To find where the density of TiNbSiGe (Pmmm) equals 6.376 g/cm³ within 0.020 g/cm³, we vary the pressure and calculate each setting with PBE in Quantum ESPRESSO 7.5. We compute this quantity only at 0, 2.5, 5 and 10 GPa.

At 0 GPa, the calculation yields 6.269 g/cm³. With the current value too low, we turn to 2.5 GPa, because pressure raises the density. This run yields 6.383 g/cm³. With this value inside the tolerance around the target of 6.376 g/cm³, the search concludes.